The question here: at what biaxial strain in the (0001) plane does the volume per atom of YSc2InN4 (R3m) reach 12.26 Å³, within 0.02 Å³? We answer it with PET-MAD-S 1.6 calculations in UPET 0.3.1. Only the settings -0.75, 0, +0.75 and +1.5 % can actually be computed here.

We start at 0 % and get 12.41 Å³. So far the result is too high. We know that stretching a crystal usually gives it more volume. That points us to -0.75 %, and this run gives 12.27 Å³. That is within the tolerance, so the search ends here after two runs.